### Screening crystals of space group P-3m1 that contain nitrogen by mean nearest-neighbour distance

Which of 11 crystals of space group P-3m1 that contain nitrogen comes to a mean nearest-neighbour distance of 2.184 Å, give or take 0.007 Å? To find out, PET-OMat-S calculations in UPET 0.3.1 are run for one candidate at a time.

What is known beforehand is the mean atomic mass of each candidate, as given below.

```
candidate,mean atomic mass (u)
Nb2CN,53
HfTiVN3,53
Zr2TaN3,68
Mn9Cu3C2N,48
WMoN2,77
CrMo3N4,49
TiNb2CN2,46
NbMo5N6,55
Cr2W4CN,108
Li2ZrN2,27
TiCrN2,32
```

The choice is guided by earlier results for crystals of space group P-3m1 that contain nitrogen, in which the mean atomic mass and the mean nearest-neighbour distance mostly rise together.

The crystal Mn9Cu3C2N comes first, and its mean nearest-neighbour distance turns out to be 2.077 Å.

That is too low, so a crystal with a higher mean atomic mass is chosen next: WMoN2, whose mean atomic mass is 77 u. It gives 2.188 Å.

The answer is therefore WMoN2, with 2.188 Å, found in two runs.